**Pt3SeS5 (single layer): the share of Pt replaced by Pd required for a given mean nearest-neighbour distance**

For Pt3SeS5 (single layer), the share of Pt replaced by Pd was sought at which the mean nearest-neighbour distance equals 2.3871 Å, within 0.0004 Å. The answer was obtained from PBEsol calculations in VASP. The settings at which runs are possible are limited to 0, 33.3, 66.7 and 100 %.

At 33.3 %, the first run gave 2.3837 Å. Too low a value was obtained, and one run does not show which way to go. A second run at 66.7 % gave 2.3812 Å.

The last step went the wrong way, so 0 %, on the other side, was run next. It gave 2.3872 Å. This lies within the tolerance, and the search was stopped after three runs. By interpolation between the runs, exactly 2.3871 Å would be reached at about 1.0 %.